## Determination of the strain along [001] under uniaxial stress at which Si7Ge (Pm) attains a specified transverse strain

A value of the strain along [001] under uniaxial stress is sought for which Si7Ge (Pm) has a transverse strain of -0.4 %, within 0.1 %. The transverse strain is calculated with PBEsol using GPAW 26.7.0. The available settings are restricted to -2.4, -1.2, +1.2 and +2.4 %.

Starting at -2.4 %, the calculation yields 0.5 %. So far the value is too high. It is known that a crystal that is stretched in one direction usually shrinks across it, and the search is therefore moved to -1.2 %, where 0.2 % results. On a straight line through the last two results the target lies near +1.2 %. This is approximated by +1.2 %, which gives -0.2 %. From a straight line through the two latest points, the target is expected at about +2.4 %. A run at +2.4 %, the nearest possible setting, gives -0.5 %. With this result inside the tolerance, the search is complete after four runs.